# Searching sheets that contain bromine for a chosen electron affinity

This search goes through 10 sheets that contain bromine, calculating one electron affinity at a time with PBEsol in VASP, until one comes within 0.100 eV of 4.768 eV. We start from the band gap of each candidate, which earlier calculations have already provided:

| candidate | band gap (eV) |
|---|---|
| LiBiBr4 | 2.4 |
| ZnSnI2Br4 | 1.6 |
| Mg2PbBr6 | 3.3 |
| Pb2BrN | 1.0 |
| MgNiBr3Cl | 0.8 |
| MgGeBr6 | 1.7 |
| MgHgBr4 | 2.1 |
| ZnCdBr4 | 3.4 |
| InBr | 2.2 |
| Mg3Br4Cl2 | 5.1 |

We can narrow the search with a trend seen in earlier results for sheets that contain bromine: those with a larger band gap mostly have a smaller electron affinity.

For ZnSnI2Br4, the first candidate, the calculated electron affinity is 5.043 eV. Since the result is above the target, we look for a larger band gap. MgHgBr4, at 2.1 eV, gives 4.800 eV. This crystal is the one we were looking for, so the search ends after two runs.